The minimum direct gap of crystals of four elements and a search for a target value

We have 12 crystals of four elements to choose from. We want one with a minimum direct gap of 1.877 eV, give or take 0.060 eV. Each candidate is calculated in turn with LDA (VWN) in FLEUR. The crystal structures were relaxed beforehand with a different method, HSE06. The mean atomic mass is already known for every candidate. Here it is:

| candidate | structure | mean atomic mass (u) |
|---|---|---|
| LiAlCd2Se4 | I-42m | 71.8 |
| AlGaAsP | Pmm2 | 50.7 |
| Ba3ZnP2O | P4/mmm | 79.3 |
| Ba2HfTiO6 | P4/mmm | 59.7 |
| Cs2Rb2Br2O | I4/mmm | 87.5 |
| Sr2VAlO6 | Fm-3m | 34.9 |
| Sr2HfTiO6 | P4/mmm | 49.8 |
| MgPb2SeS2 | P-3m1 | 97.0 |
| Ti4PdPt3Ge4 | P-43m | 97.8 |
| Hf4PdPt3Ge4 | P-43m | 141.3 |
| Zr4PdPt3Ge4 | P-43m | 112.3 |
| Ca2HfTiO6 | P4/mmm | 40.3 |

Earlier results for crystals of four elements show that those with a higher mean atomic mass mostly have a smaller minimum direct gap. We use this to guide the choice. First up is Hf4PdPt3Ge4, with a minimum direct gap of 0.907 eV. We are below the target. So we look for a lower mean atomic mass. Cs2Rb2Br2O, at 87.5 u, gives 0.253 eV. For Cs2Rb2Br2O, the value went the wrong way. The rule of thumb did not hold here. The mean atomic mass is only part of the story, so we continue. We are below the target. So we look for a lower mean atomic mass. Ca2HfTiO6, at 40.3 u, gives 1.885 eV. This is the crystal we were looking for.